Using PET-OMAD-S as run in UPET, calculations are performed for SiO2 (rutile) at several values of the biaxial strain in the (001) plane until its volume per atom lies within 0.03 Å³ of 7.85 Å³. Runs can be carried out only at -1.5, 0, +1.5 and +3 %, so the answer has to be found among these settings.

The search begins at +3 %, where the result is 8.22 Å³. So far the value is too high. Since stretching a crystal usually gives it more volume, the next setting should lie on the side that corrects this, and +1.5 % was chosen. It gave 8.04 Å³.

The last two runs define a straight line that crosses the target at about −0.1 %. Of the available settings, 0 % is closest, and it yields 7.86 Å³. The value now agrees with the target of 7.85 Å³ within the tolerance, and the search is complete after three runs.